### Finding the share of Zn replaced by Mg that gives Zn4Cd4Te5Se3 (Pm) a chosen mean nearest-neighbour distance

Using PBEsol in VASP 6.6.1, we look for the share of Zn replaced by Mg that brings the mean nearest-neighbour distance of Zn4Cd4Te5Se3 (Pm) to 2.6175 Å, within 0.0050 Å. The set of allowed settings is limited to 0, 25, 50, 75 and 100 %.

The search begins with a run at 25 %, which gives 2.5926 Å. That is too low. To find out which way to move, a second run at 75 % is needed. It gives 2.6456 Å. From the last two runs, a linear estimate gives about 48 %. The run at 50 %, the nearest setting available, yields 2.6173 Å. This meets the tolerance, and the search finishes.